Tuning the lattice parameter a of AgAuPdBi (R-3m) by pressure

At what pressure does the lattice parameter a of AgAuPdBi (R-3m) reach 4.682 Å, within 0.010 Å? To be settled by PBE calculations in VASP. Possible settings for the runs: 0, 5, 10 and 20 GPa only.

First run at 0 GPa: 4.806 Å. 10 GPa next, because the value is too high and pressure usually shortens the lattice parameters. Result: 4.683 Å. Inside the tolerance, so search finished. Total: two runs.